Finding the biaxial strain in the plane normal to [001] that gives ScAl3 (Cu3Au type) the wanted pressure

Here's a search for the biaxial strain in the plane normal to [001] at which ScAl3 (Cu3Au type) has a pressure of -2.3 GPa (tolerance 0.1 GPa). All runs are PBEsol, done in the unnamed plane-wave code. We can only run at +0.6, +1.2, +1.8, +2.4 and +3 %, which means the closest match among those is the best we can report.

The first run, at +0.6 %, gives -0.8 GPa.

The current value is too high, and stretching a crystal lowers the pressure in it. That makes +1.8 % the sensible next step. It gave -2.3 GPa. That's within the tolerance, so the search is done.